For Si3Ge3C (Cm), we seek the strain along [001] under uniaxial stress at which the mean nearest-neighbour distance equals 2.133 Å within 0.001 Å, using PBEsol calculations in GPAW 26.7.0. For reference, the available settings are -2, -1, 0, +1 and +2 %, and no others.

At +2 %, the first calculation yields 2.144 Å.

The value so far is too high. Since stretching a crystal usually moves its atoms apart, the next run moves to 0 %, which gives 2.139 Å.

A linear estimate based on the two most recent runs points to about -2.4 %. Running at the nearest setting, -2 %, gives 2.133 Å.

With this, the target of 2.133 Å is reached within the tolerance, and no further runs are needed.